My aim was to find a crystal among 8 crystals of space group R-3m that contain selenium with a maximum zone-centre phonon frequency without LO shift of 201.43 cm⁻¹, allowing a deviation of 7.00 cm⁻¹. Each candidate was calculated separately with PBE+D3 in CP2K. Since the mean atomic mass was already available for all candidates, I collected it in this table.

| candidate | mean atomic mass (u) |
|---|---|
| Sb2TeSe2 | 105.8 |
| Al2TeSe2 | 67.9 |
| P2Se3 | 59.8 |
| LiSbSe2 | 71.7 |
| As2Se3 | 77.4 |
| Bi2Se3 | 131.0 |
| Sb2Se3 | 96.1 |
| In2Se3 | 93.3 |

Since earlier results for crystals of space group R-3m that contain selenium show that a higher mean atomic mass mostly means a lower maximum zone-centre phonon frequency without LO shift, I used the mean atomic mass to decide where to look next.

1. I started with LiSbSe2, which gave 253.38 cm⁻¹.
2. Because the result was too high, I looked for a higher mean atomic mass and chose Sb2Se3 at 96.1 u. I got 205.54 cm⁻¹.

This crystal matches the target of 201.43 cm⁻¹ within the tolerance, which ended my search.